We want the uniaxial stress of Sb3AsSe3 (R3m) to be 0.348 GPa, within 0.070 GPa. The question is which strain along [1-100] under uniaxial stress gives this. Calculations with PBE+D3(BJ) in VASP answer it. The allowed settings are -2.4, -1.2, +1.2 and +2.4 %. We cannot run a calculation at any other setting.

The first run is at -1.2 %. It gives -0.351 GPa. We have a value that is too low. It is known that more stretching needs more tensile stress. This points to +2.4 % as the next setting. That run gives 0.593 GPa. By a linear estimate, the target is reached at about +1.5 %. We take +1.2 %, the nearest setting. The run gives 0.318 GPa. That is within the tolerance, and no further run is needed.